Target change in volume per atom among antimony-doped crystals

Candidates are taken from 12 antimony-doped crystals and calculated one by one with VASP 6.6.1 at the PBEsol level, until one has a change in volume per atom within 0.1 % of 0.5 %.

The distance to the site's neighbours of each candidate is known from earlier calculations:

\begin{tabular}{lrrr}
\hline
candidate & crystal structure & defect & mean distance to neighbours (Å) \\
\hline
MnGeO3 & R-3 & Sb-doped, cell of 40 atoms & 2.127 \\
GaP & zinc blende & Sb-doped, cell of 32 atoms & 2.561 \\
LiGaPb2O6 & P-31m & Sb-doped, cell of 30 atoms & 2.000 \\
CdHg2Te2Se & P3m1 & Sb-doped, cell of 24 atoms & 2.724 \\
Be2Si2As3P & Pm & Sb-doped, cell of 32 atoms & 2.625 \\
Si3SnC4 & P3m1 & Sb-doped, cell of 32 atoms & 2.116 \\
Si14GeSn & P-42m & Sb-doped, cell of 32 atoms & 2.593 \\
GeSnTe2 & R3m & Sb-doped, cell of 32 atoms & 3.072 \\
IrRuO4 & P-42\_1m & Sb-doped, cell of 24 atoms & 2.015 \\
Pd2SiGe & P4mm & Sb-doped, cell of 32 atoms & 2.648 \\
SiO2 & Fddd & Sb-doped, cell of 36 atoms & 1.970 \\
Ni3Sn2S2 & R-3m & Sb-doped, cell of 28 atoms & 2.737 \\
\hline
\end{tabular}

Among antimony-doped crystals, a larger distance to the site's neighbours has mostly gone with a smaller change in volume per atom in earlier results, and the search uses this. Sb-doped Be2Si2As3P is calculated first. Result: 2.4 %. This is too high, so a crystal with a larger distance to the site's neighbours is next: Sb-doped GeSnTe2, with 3.072 Å. It gives 0.5 %. This is the crystal being searched for, and the search ends.